Finding the biaxial strain in the (001) plane at which NiWO4 (P2/c) reaches a wanted volume per atom

This search targets a volume per atom of 10.56 Å³ (within 0.02 Å³) for NiWO4 (P2/c), varying the biaxial strain in the (001) plane. All runs use r2SCAN in VASP. Runs can be performed at -1.5, -0.75, 0, +0.75 and +1.5 %, but not at any intermediate setting.

A first run at -1.5 % gives 10.45 Å³.

The result so far is too low. Since stretching a crystal usually gives it more volume, we move to -0.75 %, which gives 10.55 Å³. This matches the target of 10.56 Å³ within the tolerance, so the search ends.